# A target work function among films with (010) faces that contain nitrogen

We ask which of 10 films with (010) faces that contain nitrogen has a work function of 3.89 eV, within 0.08 eV. We compute the work function for one candidate at a time with r2SCAN in VASP 6.6.1.

For each candidate, the mean nearest-neighbour distance is known from previous calculations. These values are shown below.

| candidate | crystal structure | film | mean nearest-neighbour distance (Å) |
|---|---|---|---|
| Ti2CN(010) | Cmmm | 10.6 Å | 2.07 |
| Nb2CrCN2(010) | Imm2 | 4.3 Å | 2.08 |
| ZrHf2TiN4(010) | C2/m | 4.7 Å | 2.16 |
| Ti2Mo2CN(010) | Imm2 | 6.3 Å | 2.03 |
| ZrNb2CN2(010) | Immm | 6.7 Å | 2.17 |
| ScAl5N6(010) | C2/m | 4.4 Å | 2.02 |
| Zr2HfN3(010) | Immm | 9.1 Å | 2.20 |
| ScTi2N3(010) | Immm | 4.3 Å | 2.08 |
| ZrMo2N3(010) | Cmc2_1 | 22.5 Å | 2.16 |
| YAl2GaN4(010) | C2/m | 4.6 Å | 2.00 |

Among films with (010) faces that contain nitrogen, those with a larger mean nearest-neighbour distance mostly have a smaller work function, according to earlier results. The search uses this trend.

The search begins with ZrNb2CN2(010). Its work function is 2.77 eV.

The value lies below the target, so we move to a smaller mean nearest-neighbour distance. Ti2CN(010) has 2.07 Å and gives 3.36 eV.

The result is too low. We therefore pick a crystal with a smaller mean nearest-neighbour distance: Ti2Mo2CN(010), at 2.03 Å. It gives 3.91 eV.

This lies within the tolerance, so this crystal is the one looked for.